For Tc (hcp), the aim is to find the pressure at which the Fermi velocity comes to 5.45 ×10⁵ m/s, within 0.02 ×10⁵ m/s, using SCAN calculations in VASP 6.6.1. Only the settings 0, 5, 10 and 20 GPa were available for the runs.

A first run is made at 20 GPa and gives 5.89 ×10⁵ m/s.

A value that is too high at an end of the range leaves just one direction to go. So the search moves to 5 GPa. This run gives 5.55 ×10⁵ m/s.

From a straight line through the last two points, about 0.6 GPa should reach the target. Running at the nearest setting, 0 GPa, gives 5.44 ×10⁵ m/s.

This is within the tolerance, so the search ends here.